## Screening crystals that contain gallium for a wanted maximum zone-centre phonon frequency without LO shift

Using UPET 0.3.1 with PET-OMat-S, candidates among 12 crystals that contain gallium are calculated one by one until one has a maximum zone-centre phonon frequency without LO shift of 255 cm⁻¹, within 20 cm⁻¹. Already available for all candidates is the mean atomic mass:

```
candidate,mean atomic mass (u)
AlGa2AsN4 (P-42m),37.2
Cr4GaInC2 (P-6m2),52.1
Ga4SbAs2N (Pm),70.6
Al3Ga3Fe2 (P2/m),50.2
NbGaCu4O8 (I-4m2),38.9
Ga5SbAs4 (Cm),77.0
LuGaAsP (Pmm2),87.6
GaInO3 (P6_3/mmc),46.5
BaGa2B2 (I4/mmm),59.7
GaIn3Sb3As (Pmm2),106.8
AlGa4As5 (R3m),68.0
GaNiCu (P3m1),64.0
```

Choice of candidate uses a trend from earlier results: among crystals that contain gallium, those with a higher mean atomic mass mostly have a lower maximum zone-centre phonon frequency without LO shift.

1. The first calculation, for AlGa2AsN4, gives 616 cm⁻¹.
2. The result is above target. Next comes Ga5SbAs4, whose mean atomic mass is higher at 77.0 u, and it gives 249 cm⁻¹.

It meets the target of 255 cm⁻¹. This is the crystal sought.